Using the unnamed code with PBEsol, we determined which strain along [001] under uniaxial stress brings the Fermi velocity of TiAl3 (I4/mmm) to 4.85 ×10⁵ m/s, allowing a deviation of 0.02 ×10⁵ m/s. Runs are available at -0.8, 0, +0.8 and +1.6 % and at no other settings.

The first run, at 0 %, gives 4.64 ×10⁵ m/s.
This is too low, and since a single run does not indicate which direction to take, a second run was performed at +0.8 %. It gives 4.75 ×10⁵ m/s.
A linear estimate based on the last two points places the target near +1.53 %. We therefore ran at +1.6 %, the closest setting available, and obtained 4.85 ×10⁵ m/s.
As this falls within the tolerance, the search stops, having taken three runs in total.

The following table gives every run mentioned above, in the sequence in which the runs were carried out.

| strain (%) | mean Fermi velocity (×10⁵ m/s) |
|---|---|
| 0 | 4.64 |
| 0.8 | 4.75 |
| 1.6 | 4.85 |